## Searching over pressure for a target band gap in Hf3TiS8 (I-42m)

At which pressure does the band gap of Hf3TiS8 (I-42m) come to 0.511 eV, within 0.006 eV? I answered this with PBEsol calculations in VASP. The settings are limited to 0, 3, 6 and 9 GPa, so any run has to use one of them.

The first run, at 0 GPa, gave 0.623 eV.

The first run, made at the limit of the available settings, produced a value that was too high. All remaining candidates therefore lay on one side of it, and of these I took 6 GPa, which gave 0.560 eV.

A linear estimate from the last two runs points to about 10.7 GPa. I used 9 GPa, the closest available setting, and it gave 0.511 eV.

Since this lies within the tolerance, no further runs were needed. The search took three runs in total.